Exercise: at which biaxial strain in the (001) plane does the density of La2Al3In (Pmm2) reach 5.34 g/cm³, within 0.01 g/cm³? We answer this with PET-OMAD-S calculations in UPET. Consider only -2, -1, 0, +1 and +2 %, since runs at any other setting are not possible here.

At 0 %, the calculation yields 5.41 g/cm³.

The value so far is too high. Since stretching a crystal usually lowers its density, the next setting is +1 %. It gives 5.34 g/cm³.

Since this agrees with the target 5.34 g/cm³ within the tolerance, the search stops here.